The question is which biaxial strain in the (0001) plane gives AlBiO3 (R3c) a strain normal to the plane of 0.379 %, within 0.070 %. It was answered by calculations with PBE in CP2K 2026.2. Calculations are available only at the following settings: -2, -1, +1 and +2 %.

At +1 %, the starting point, the result is -0.322 %. The value so far is too low. Since a crystal that is stretched in a plane usually gets thinner across it, the next setting to try is -1 %, which gives 0.342 %. That meets the target within the tolerance, which ends the search after two runs.